## Data for SiGeO4 (Cmmm): mean nearest-neighbour distance against strain along [001] under uniaxial stress

Calculations with PBE+D3(BJ) in Quantum ESPRESSO were used to determine the strain along [001] under uniaxial stress at which the mean nearest-neighbour distance of SiGeO4 (Cmmm) reaches 1.8158 Å, within 0.0004 Å. No settings other than -2, -1, 0, +1 and +2 % were considered in the calculations.

The search is started at 0 %, where 1.8142 Å is obtained. The next run used +1 %, which gave 1.8155 Å. This setting was chosen on the side indicated by physics, since stretching a crystal usually moves its atoms apart and the preceding value was too low. The deviation from the target is within the tolerance. The search was therefore closed.